This search asks which biaxial strain in the (001) plane gives MoAsI (Pnma) an in-plane stress of 1.386 GPa, to within 0.200 GPa. Each step is a PBE+D3(BJ) calculation in VASP 6.6.1. Each candidate setting must come from this list: -1, -0.5, +0.5 and +1 %.

The search opens at −1 % with a result of −1.684 GPa. The value so far is too low. Since more stretching needs more tensile stress, the next run moves to +0.5 %, which gives 0.755 GPa.

A straight line through the last two runs reaches the target at about +0.89 %. The nearest available setting is +1 %, and it gives 1.466 GPa. The value falls inside the tolerance around the target, which ends the search after three runs.